Our task is to find the pressure at which KZnF3 (cubic perovskite) has a volume per atom of 12.809 Å³, within 0.070 Å³. Calculations with r2SCAN, run in GPAW 26.7.0, will answer it. Only the settings 0, 3, 6 and 12 GPa are open to calculation, and no values in between can be tried.

We begin at 0 GPa and obtain 13.246 Å³. So far the value is too high. Physics gives a clear hint here: pressure lowers the volume per atom. Following that hint, we move to 3 GPa and obtain 12.815 Å³. The search is finished, since this value is close enough to 12.809 Å³. It took two runs.